The question is which of 13 gallium vacancies in crystals that contain arsenic has a defect formation energy of 3.41 eV, within 0.07 eV. We calculate the defect formation energy with PBEsol in GPAW, one candidate at a time. The table below lists the maximum shift of a host atom for every candidate, taken from earlier calculations.

| candidate | crystal structure | defect | max. shift of a host atom (Å) |
|---|---|---|---|
| Ga3AlAs4 | Pmm2 | Ga vacancy (site 2 of 2), cell of 31 atoms | 0.264 |
| Ga3Sb2As | I-4m2 | Ga vacancy (next to 4 Sb), cell of 29 atoms | 0.427 |
| GaAs | R-3m | Ga vacancy, cell of 27 atoms | 0.588 |
| Al2GaAs3 | Cc | Ga vacancy, cell of 35 atoms | 0.296 |
| AlGaInAs3 | Imm2 | Ga vacancy, cell of 29 atoms | 0.372 |
| Ga3Bi2As | Imm2 | Ga vacancy (next to 2 As and 2 Bi), cell of 29 atoms | 0.476 |
| GaInAs2 | P-4m2 | Ga vacancy, cell of 31 atoms | 0.316 |
| AlGa4As5 | R3m | Ga vacancy (site 3 of 4), cell of 29 atoms | 0.278 |
| Al3Ga2As5 | R3m | Ga vacancy (site 1 of 2), cell of 29 atoms | 0.283 |
| Ga4SbAs3 | P-43m | Ga vacancy, cell of 31 atoms | 0.704 |
| Al3Ga4As7 | R3m | Ga vacancy (site 3 of 4), cell of 41 atoms | 0.305 |
| Ga5BAs6 | Pmm2 | Ga vacancy (site 2 of 3), cell of 23 atoms | 0.333 |
| Al5Ga2As7 | C2 | Ga vacancy, cell of 27 atoms | 0.350 |

Earlier results for gallium vacancies in crystals that contain arsenic show that those with a larger maximum shift of a host atom mostly have a lower defect formation energy. That gives us a way to choose the next candidate. The first candidate is the Ga vacancy in Ga4SbAs3, which gives 2.63 eV. The value is below the target, so we move to the Ga vacancy in GaAs, with its smaller maximum shift of a host atom of 0.588 Å. It gives 1.84 eV. The rule of thumb doesn't hold for the Ga vacancy in GaAs: the result got further from the target, so other things matter besides the maximum shift of a host atom. Since that's too low, we look for a smaller maximum shift of a host atom. For the Ga vacancy in Al3Ga4As7 the maximum shift of a host atom is 0.305 Å, and the result is 3.32 eV. A linear estimate from the last two results points to a maximum shift of a host atom of roughly 0.288 Å. So we take the Ga vacancy in Al3Ga2As5, whose maximum shift of a host atom is 0.283 Å, and get 3.40 eV. So this crystal is the match, and the search ends after four runs.